Worked exercise: using r2SCAN in VASP 6.6.1, determine the strain along [010] under uniaxial stress for which the volume per atom of MgSiAs2O8 (Amm2) equals 11.27 Å³ to within 0.01 Å³. Runs are available at -2, -1, 0, +1 and +2 % only, so the answer must be sought among these settings.

We begin at 0 % and obtain 11.17 Å³. It is known that stretching a crystal usually gives it more volume. With the present result too low, that points us towards +1 %, and the calculation there gives 11.23 Å³.

From a linear estimate, about +1.7 % should hit the target. The closest available setting is +2 %, and its result is 11.29 Å³. The search therefore ends without a setting that satisfies the tolerance. Settings +1 % and +2 % are neighbours and their results bracket 11.27 Å³, yet both miss it by too much. The best we can offer is +2 %, with 11.29 Å³, and a linear estimate puts the target at about +1.7 %.